**The formation energy of crystals that contain aluminium and the search for a target value**

Which of 10 crystals that contain aluminium has a formation energy of −2.1149 eV/atom, within 0.0800 eV/atom? To answer this, the formation energy was calculated one candidate at a time using r2SCAN in VASP. The table below gives the mean nearest-neighbour distance for each candidate, taken from earlier calculations.

<table>
<tr><th>candidate</th><th>structure</th><th>mean nearest-neighbour distance (Å)</th></tr>
<tr><td>AlGaTe2</td><td>I4/mcm</td><td>2.82</td></tr>
<tr><td>AlFe6SnC2</td><td>Fm-3m</td><td>2.08</td></tr>
<tr><td>AlGaSbN</td><td>Pmm2</td><td>2.13</td></tr>
<tr><td>Sc3Al3Ga3In2BN12</td><td>P3</td><td>1.90</td></tr>
<tr><td>MgAlGaSe4</td><td>R3m</td><td>2.47</td></tr>
<tr><td>Al2In3As3P2</td><td>R3m</td><td>2.49</td></tr>
<tr><td>Li3AlMo2As2O14</td><td>P-1</td><td>1.78</td></tr>
<tr><td>Al5Ga3Sb2As6</td><td>Cm</td><td>2.48</td></tr>
<tr><td>Sc3Al3Ga2N8</td><td>Cmm2</td><td>1.96</td></tr>
<tr><td>Al2Si2O7</td><td>C2/c</td><td>1.64</td></tr>
</table>

The choice of candidates was guided by earlier results for crystals that contain aluminium, which show that those with a larger mean nearest-neighbour distance mostly have a higher formation energy as well.

The first candidate is Sc3Al3Ga2N8, whose formation energy comes out as −1.4212 eV/atom.

The value is above the target, so the search moves to a candidate with a smaller mean nearest-neighbour distance. This is Al2Si2O7, whose mean nearest-neighbour distance is 1.64 Å, and it gives −3.1976 eV/atom.

From a linear estimate based on the last two results, the target lies at a mean nearest-neighbour distance of about 1.84 Å. I therefore chose Sc3Al3Ga3In2BN12, the nearest remaining candidate with 1.90 Å, which gives −1.0518 eV/atom.

Drawing a straight line through the last two results, the target would be reached at a mean nearest-neighbour distance of about 1.77 Å, so the nearest remaining candidate, Li3AlMo2As2O14 (1.78 Å), was calculated next and gives −2.1514 eV/atom.

Since this result lies within the tolerance, this crystal is the one being looked for, and the search was complete after four runs.